Dependence of the maximum zone-centre phonon frequency without LO shift of ZrC (rock salt) on pressure

Calculations with PBEsol in VASP 6.6.1 are used to determine the pressure at which ZrC (rock salt) has a maximum zone-centre phonon frequency without LO shift of 506 cm⁻¹, within 3 cm⁻¹. Because the runs were restricted to 0, 5, 10, 15 and 20 GPa, intermediate settings are not considered here.

At 0 GPa, the initial calculation yields 442 cm⁻¹. Because the opening run at the extreme end of the range already produced a value below the target, the search could move in one direction only. At 10 GPa the result was 476 cm⁻¹. The last two runs, joined by a straight line, point to roughly 18.8 GPa. Since 20 GPa is the nearest setting available, it is calculated next and gives 506 cm⁻¹. In total three runs were needed, as this result falls within the tolerance.